Calculations with r2SCAN, performed in the unnamed code, are used to locate the thickness of a film with (11-20) faces at which GaAlP2 (P3m1) has an ionisation energy of 5.854 eV, within 0.010 eV. Calculations are available only at the following settings: 3.8, 5.7, 7.6 and 9.6 Å.

At 5.7 Å, the starting point, the calculation returns 5.972 eV. Too high, then, though one run cannot tell which way to adjust. A second run at 7.6 Å produces 5.931 eV. Direction correct, distance too short: the next run goes on to 9.6 Å and gives 5.856 eV. The value is acceptably close to 5.854 eV, and no further runs are required.